This search looks for the biaxial strain in the (001) plane at which the mean nearest-neighbour distance of Si3Ge5 (Cm) comes to 2.378 Å, to within 0.002 Å. Tersoff calculations, run in LAMMPS. We can compute at -4.5, -3, -1.5 and 0 %, and at no setting in between.

The starting run, at 0 %, yields 2.395 Å. Current result: too high. Because stretching a crystal usually moves its atoms apart, -1.5 % is the setting to try next. The run gives 2.378 Å. Close enough to the target of 2.378 Å. Search finished.